### Identifying, among crystals of space group Pm, a crystal with the required density

To identify, among 13 crystals of space group Pm, a crystal with a density of 5.886 g/cm³ to within 0.100 g/cm³, PW91 calculations in SIESTA 5.4.2 are carried out for one candidate after another. The following table lists the known mean atomic mass of all candidates.

| candidate | mean atomic mass (u) |
|---|---|
| Sn2Te3Se | 116.5 |
| Mg3CdO4 | 31.2 |
| Si2GeC | 35.2 |
| Si3GeSn2N8 | 36.2 |
| TiNi2IrSi4 | 58.7 |
| Co2Ni2Si3Ge | 49.0 |
| ZrTiSiGe | 60.0 |
| CoNi2IrSi4 | 60.1 |
| YScAl2N4 | 30.5 |
| ZnHgSeSO8 | 42.1 |
| KScHfSnO6 | 47.7 |
| Li2Sb2SeS3 | 54.1 |
| Hf2Te3Se | 136.5 |

For crystals of space group Pm, previous results indicate that the density tends to be higher when the mean atomic mass is higher. This tendency informs which candidate is tried.

First in line is ZnHgSeSO8, with a calculated density of 5.420 g/cm³.

Being too low, the result points towards a higher mean atomic mass. The choice falls on Li2Sb2SeS3 (54.1 u), which gives 3.915 g/cm³.

The result for Li2Sb2SeS3 has moved away from the target, contrary to the rule of thumb, so the mean atomic mass is evidently not all that matters. The search continues nonetheless. To raise the result, a candidate with a higher mean atomic mass is needed, and Sn2Te3Se (116.5 u) is calculated next, giving 5.843 g/cm³.

The target of 5.886 g/cm³ is matched to within the tolerance, and the search among the crystals stops here.